Strain along [0001] under uniaxial stress as a control of the minimum direct gap in Ga2TeSe (P-3m1)

At which strain along [0001] under uniaxial stress does the minimum direct gap of Ga2TeSe (P-3m1) come to 0.851 eV, within 0.020 eV? We answer this with HSE06 calculations in VASP 6.6.1. Prior to these calculations, the structures were relaxed with PBE+D3(BJ). Calculations are available only at -3.6, -2.4, -1.2 and 0 %.

A first run at 0 % returns 1.147 eV. The first run sat at the edge of the available settings and exceeded the target. The search therefore moved inward to -2.4 %, where the result was 0.943 eV. The linear estimate from the last two runs places the target near -3.5 %. We run at -3.6 %, the closest available setting, and obtain 0.840 eV. With this, the search for 0.851 eV is complete after three runs.